Runs with PBEsol in VASP determine at which share of Ni replaced by Mn the lattice parameter a of ScNi5 (P6/mmm) equals 4.699 Å, within 0.002 Å. We can run calculations only at 0, 3.33, 6.67 and 10 %.

The first run, at 0 %, gives 4.677 Å. Because the first run already sits at an extreme setting and its value is too low, the search can only move in one direction. The next run takes 3.33 % and yields 4.689 Å. The last two runs, joined by a straight line, point to roughly 6.1 %. At 6.67 %, the nearest available setting, the result is 4.699 Å. With the result inside the tolerance around the target of 4.699 Å, the search finishes after three runs.